## Search for a target density among crystals that contain chlorine

The question is which of 15 crystals that contain chlorine has a density of 2.134 g/cm³, within 0.200 g/cm³. The density is calculated for one candidate at a time with r2SCAN+rVV10 in the unnamed plane-wave code. The following table lists the candidates with their previously known mean atomic mass.

| candidate | structure | mean atomic mass (u) |
|---|---|---|
| Cs3TlSn2Cl12 | P-4m2 | 70.33 |
| TiAsCl | P3m1 | 52.75 |
| LiBiBr2Cl2 | Cmmm | 74.44 |
| Y2Bi2SbCl | P3m1 | 125.50 |
| ZrTiN2Cl2 | Pmm2 | 39.67 |
| Ca3MgCl8 | C2/m | 35.68 |
| Lu2Cl3F3 | P-6m2 | 64.16 |
| PbBiClO2 | Cmcm | 96.73 |
| Ti2CCl2 | P-3m1 | 35.73 |
| In2ICl | Amm2 | 98.00 |
| Ga2NCl | P-6m2 | 47.23 |
| Tl2ICl | Amm2 | 142.78 |
| SrBiClO2 | Cmcm | 72.81 |
| RbKAl2Cl8 | Cmmm | 38.51 |
| CoCl2 | R-3m | 43.28 |

Earlier results show a trend for crystals that contain chlorine: those with a higher mean atomic mass mostly have a higher density. Candidates are chosen with this in mind.

1. The first calculation concerns Lu2Cl3F3. Its density comes out at 6.614 g/cm³.
2. As the value is too high, a candidate with a lower mean atomic mass is selected, namely Ca3MgCl8, with 35.68 u. Its result is 2.263 g/cm³.

This crystal is therefore the one sought, and the search ends here.